# Tuning the density of states near the Fermi level of Mo (bcc) by changing the thickness of a film with (110) faces

Our goal was a density of states near the Fermi level of 0.905 states/eV per atom, within 0.010 states/eV per atom, for Mo (bcc). The question was which thickness of a film with (110) faces gave this, and we found out by calculation with r2SCAN in the unnamed code. We restricted ourselves to 4.5, 6.7, 8.9 and 11.1 Å, because no calculations could be carried out at any other setting.

As a starting point we chose 4.5 Å. The result was 0.964 states/eV per atom.

We had started at one end of the range, and the result there was already too high. Because no setting lay further out on that side, the search could only continue in the other direction. The next run used 6.7 Å and returned 0.910 states/eV per atom.

This met the target of 0.905 states/eV per atom within the tolerance, so we stopped.